The aim is to find, among 11 crystals that contain gadolinium, a crystal whose maximum zone-centre phonon frequency without LO shift is within 30.0 cm⁻¹ of 837.8 cm⁻¹. Each candidate is calculated in turn with PET-OMat-S in UPET.

The table gives the known mean atomic mass of each candidate.

| candidate | structure | mean atomic mass (u) |
|---|---|---|
| GdCuSb | P6_3/mmc | 114 |
| GdCo2GeSn | I4mm | 93 |
| Li2GdIn | Heusler | 71 |
| GdCoAgB2 | I-4m2 | 69 |
| Gd2WSiO8 | I-4 | 55 |
| Gd2SiGe | Amm2 | 104 |
| GdGa3O6 | R3 | 46 |
| GdB3C3 | R3m | 32 |
| GdS | zinc blende | 95 |
| LaGdH6 | R-3m | 38 |
| Gd2AlCo2As | P4mm | 89 |

Previous results for crystals that contain gadolinium link a higher mean atomic mass mostly to a lower maximum zone-centre phonon frequency without LO shift, and the choice is based on this. The first candidate, GdB3C3, gives 1074.3 cm⁻¹. Too high. The next candidate has a higher mean atomic mass: Gd2WSiO8, at 55 u, gives 858.6 cm⁻¹. This result is within tolerance of the target, so this is the crystal sought.